# Crystals that contain nitrogen: search for a prescribed elastic constant C12

The aim is to identify which of 16 crystals that contain nitrogen has an elastic constant C12 of 107 GPa, within 7 GPa. The elastic constant C12 is calculated for one candidate at a time, using MACE-MPA-0 in MACE 0.3.16. Earlier calculations provide the volume per atom for every candidate, as summarised in the following table.

| candidate | structure | volume per atom (Å³) |
|---|---|---|
| Cd2BiTe6N | P31m | 29.532 |
| ScAlN2 | R-3m | 9.981 |
| Cr6IrRuN2 | P4/mmm | 10.808 |
| HfVCrN3 | I4mm | 10.109 |
| WMo7N8 | P-6m2 | 9.936 |
| Al5InSbN5 | P3m1 | 13.670 |
| Sc3InN4 | Pm-3m | 11.816 |
| TiAlCN | R3m | 9.550 |
| Hf4Cr2BN | P-3m1 | 15.841 |
| W2N | P-31m | 12.544 |
| Zr2Hf2C3N | R3m | 12.622 |
| Ti3W3C2N4 | P3m1 | 9.954 |
| Ta4CN3 | P-3m1 | 10.824 |
| Sc3In2N5 | R3m | 15.274 |
| MgVN2 | P3m1 | 10.512 |
| VCdN2 | R-3m | 10.998 |

Among crystals that contain nitrogen, a larger volume per atom has mostly been found together with a lower elastic constant C12 in earlier results, and the search is directed accordingly.

The first calculation is carried out for Hf4Cr2BN and yields an elastic constant C12 of 84 GPa.

As the result is too low, a candidate with a smaller volume per atom is taken next. For Al5InSbN5 (13.670 Å³), the calculation gives 96 GPa.

A straight line through the last two results places the target at a volume per atom of about 11.680 Å³. Of the remaining candidates, Sc3InN4 comes closest, at 11.816 Å³, and gives 104 GPa.

With this result the search is complete after three runs. The crystal matches 107 GPa within the tolerance.